The goal is a transverse speed of sound of 3.80 km/s, within 0.03 km/s, for Cr (bcc), and the setting we vary is the share of Cr replaced by Mo. All runs use PBEsol in VASP 6.6.1. Runs are only possible at the following settings: 0, 25, 50, 75 and 100 %.

The first run, at 75 %, gives 3.54 km/s. That is below the target. To see which way the value moves, we also ran at 50 % and obtained 3.59 km/s. Since the last run approached the target without reaching it, we move on to 25 % and obtain 3.80 km/s. This lies within the tolerance of the target, so the search ends here, after three runs.